# Finding the biaxial strain in the (0001) plane that gives NaAgBrCl (R3m) a chosen mean nearest-neighbour distance

For NaAgBrCl (R3m), we search for the biaxial strain in the (0001) plane at which the mean nearest-neighbour distance equals 2.8602 Å within 0.0006 Å. All runs use PBE in VASP 6.6.1. The set of possible settings consists of 0, +1, +2 and +3 % and nothing in between.

The first run, at 0 %, gives 2.8490 Å. The current result is too low. We use the fact that stretching a crystal usually moves its atoms apart and choose +1 % as the next setting. This run gives 2.8534 Å. A linear estimate puts the target at about +2.5 %. The closest available setting is +3 %, which yields 2.8606 Å. The result meets the target 2.8602 Å within the tolerance, and we stop here after three runs.